# A wanted bulk modulus among crystals that contain titanium

Among 17 crystals that contain titanium, which one comes to a bulk modulus of 263.99 GPa, within 6.00 GPa? To find out, PET-OMat-S calculations are run in UPET 0.3.1, one crystal at a time. For each candidate, the formation energy is already available from earlier work. The table lists them.

| candidate | structure | formation energy (eV/atom) |
|---|---|---|
| Hf2Ti5IrSi8 | Pm | −0.69 |
| TiTaSi3Ge | C2 | −0.45 |
| TiAl3CoNiRh2 | Amm2 | −0.78 |
| Y3Ti3Al2C2 | P4mm | −0.37 |
| TiFePd | Imma | −0.22 |
| TiB | I4_1/amd | −0.81 |
| TiCrCN | R3m | −0.75 |
| ZrTi2CN2 | I4mm | −1.48 |
| TiVW2 | P2/m | −0.03 |
| Ti2Nb2VN5 | I4mm | −1.27 |
| Ti2Ta2Si3Ge | Pm | −0.35 |
| TiVMo2N4 | P-6m2 | −0.97 |
| TiAl2Pt | Heusler | −0.62 |
| Ti3VSi8 | Amm2 | −0.49 |
| HfTi5Ga4 | P4/m | −0.41 |
| Ti3MoSi4 | Pmmm | −0.43 |
| ZrTi7N8 | C2/m | −1.76 |

Among crystals that contain titanium, a higher formation energy has mostly gone with a lower bulk modulus in earlier results. The search uses this to pick candidates.

We start with Hf2Ti5IrSi8. Its bulk modulus comes out as 152.45 GPa. Below the target. Next is ZrTi2CN2, with a formation energy of −1.48 eV/atom, which is lower. The calculation gives 245.25 GPa. From the last two results, a straight line meets the target at a formation energy of roughly −1.64 eV/atom. Among those left, ZrTi7N8 is nearest with −1.76 eV/atom, and its result is 265.05 GPa. This crystal is the one that was looked for, so the search stops here.